## On finding a specified density among crystals that contain iron

Among 12 crystals that contain iron, we seek a crystal whose density equals 8.0 g/cm³ to within 0.3 g/cm³. Candidates are calculated one after the other with MACE-MPA-0, using MACE.

Known values of the mean atomic mass for the candidates are as follows.

```
candidate	structure	mean atomic mass (u)
FeNi2Pt	Imma	92
FeMoBiP	P3m1	98
FeAgPt2	P4/mmm	138
Mg3FeS8	R-3	32
FeCoNiPd	Pmmm	70
NbFe	CsCl type	74
FeNiSb	P-62m	79
Ti2InFe4As	R-3m	64
Fe2Ni3Pt2	I4/mmm	97
Fe2BSb	P2_1	61
ScFe2	P6_3/mmc	52
Fe2Pt	CdI2 type	102
```

The selection relies on a trend found earlier for crystals that contain iron: a higher mean atomic mass mostly accompanies a higher density.

1. Starting with FeNiSb, one obtains 8.6 g/cm³.
2. Too high a result calls for a lower mean atomic mass. The candidate NbFe, at 74 u, gives 8.5 g/cm³.
3. Since the value is too high, the search moves to a lower mean atomic mass and takes FeCoNiPd (70 u), which yields 9.3 g/cm³.
4. The rule of thumb fails for FeCoNiPd, whose result moved away from the target. Factors other than the mean atomic mass evidently contribute, and further candidates are examined. Since the value is too high, the search moves to a lower mean atomic mass and takes Fe2BSb (61 u), which yields 7.3 g/cm³.
5. A linear estimate from the last two results puts the target near a mean atomic mass of 64 u. The closest remaining candidate is Ti2InFe4As, with 64 u, which yields 8.1 g/cm³.

With this result the search among the crystals is complete, after five runs.